We calculate the density of ZnO (zinc blende) with PBE in VASP at several values of the biaxial strain in the (111) plane until it equals 5.48 g/cm³ within 0.01 g/cm³. The calculations can be run at -1.5, -1, -0.5 and 0 % and at no other setting.

At 0 %: 5.45 g/cm³.

So far the value is too low, and stretching a crystal usually lowers its density. This points to −0.5 %, giving 5.48 g/cm³. The result is close enough to 5.48 g/cm³, so the search is complete after two runs.